### Locating the strain along [001] under uniaxial stress at which NbCo4W (F-43m) reaches a target density

At which strain along [001] under uniaxial stress does the density of NbCo4W (F-43m) reach 12.04 g/cm³, within 0.01 g/cm³? This is answered with PBEsol calculations in VASP 6.6.1. The available settings are limited to -3, -1.5, 0, +1.5 and +3 %.

Run 1 at 0 % yields 11.91 g/cm³. Current result: too low. Because stretching a crystal usually lowers its density, the search moves to -3 %. Result: 12.04 g/cm³. This meets the target of 12.04 g/cm³ within tolerance, so no further runs are needed.